The aim is to find the pressure at which Cu2NF (P-4m2) has a Fermi velocity of 3.702 ×10⁵ m/s, within 0.008 ×10⁵ m/s. Method: PBEsol in VASP. The search is limited to 0, 5, 10 and 15 GPa, as runs at other settings are not possible.

At 0 GPa the result is 3.550 ×10⁵ m/s. Starting at the extreme setting left a value that is too low. Every remaining setting lies on one side. The next run uses 5 GPa and gives 3.623 ×10⁵ m/s.

A linear estimate from the last two runs puts the target near 10.4 GPa. The closest setting, 10 GPa, gives 3.677 ×10⁵ m/s. Right direction, too short a step. The next run goes on to 15 GPa and gives 3.719 ×10⁵ m/s. Neither neighbour is within the tolerance: 10 GPa and 15 GPa bracket 3.702 ×10⁵ m/s but both miss. Closest: 15 GPa, at 3.719 ×10⁵ m/s. A straight line between the two gives roughly 13.0 GPa.